Consider GaInF6 (R-3). Calculations with r2SCAN+D3(BJ)-ATM in the unnamed code are used to find the thickness of a film with (11-20) faces at which its electron affinity equals 5.5 eV, to within 0.1 eV. Only the settings 5.2, 7.8, 10.3 and 12.9 Å are open to calculation, so the search proceeds over this list alone.

We begin at 7.8 Å and obtain 5.8 eV. This is too high, and a single run does not tell us which way to go, so we make a second run at 12.9 Å. It gives 6.0 eV. Since the value moved away from the target, we go to 5.2 Å on the other side instead and find 5.5 eV. This is within the tolerance of the target, so the search ends here.